At what biaxial strain in the (100) plane is the volume per atom of LaLuY2O6 (Cm) equal to 14.688 Å³, within 0.010 Å³? PBE calculations in VASP 6.6.1 give the answer. Calculations can be done at -0.75, 0, +0.75 and +1.5 % and at no other setting.

First run: 0 %, result 14.491 Å³. +0.75 % comes next, because stretching a crystal usually gives it more volume and the value so far is too low. It gives 14.590 Å³.

The last two results, joined by a straight line, hit the target at about +1.49 %. A run at +1.5 %, the nearest setting, gives 14.686 Å³. This meets the target of 14.688 Å³ within the tolerance, and the search ends after three runs.